At what biaxial strain in the (010) plane does AlGaPN (Cm) have a volume per atom of 15.271 Å³, within 0.030 Å³? This is determined by calculation, using PBE in CP2K. The settings that can be calculated are -3, -2, -1 and 0 %. Values in between cannot be run.

We began at -3 %, which gives 14.872 Å³. The result stands too low, and stretching a crystal usually gives it more volume. On that basis -1 % is chosen next and gives 15.280 Å³. This is within tolerance of the target, so the search ends after two runs.